Find the biaxial strain in the (0001) plane for which the maximum zone-centre phonon frequency without LO shift of SiGe3 (R3m) is 412 cm⁻¹, to within 1 cm⁻¹. The maximum zone-centre phonon frequency without LO shift comes from LDA calculations in CP2K. The available settings are -2.25, -1.5, -0.75 and 0 %. There are no runs at any other setting.

The first run is at 0 % and gives 402 cm⁻¹.
Too low at an extreme setting means the search can only move one way. The next run uses -1.5 % and returns 415 cm⁻¹.
The target is bracketed by -1.5 % and 0 %. The run at -0.75 %, between them, gives 408 cm⁻¹.
The search ends without a match. The target of 412 cm⁻¹ falls between the results for -1.5 % and -0.75 %, which are neighbours, but both miss the tolerance. -1.5 % comes closest with 415 cm⁻¹. Interpolating linearly gives about -1.18 % for the target.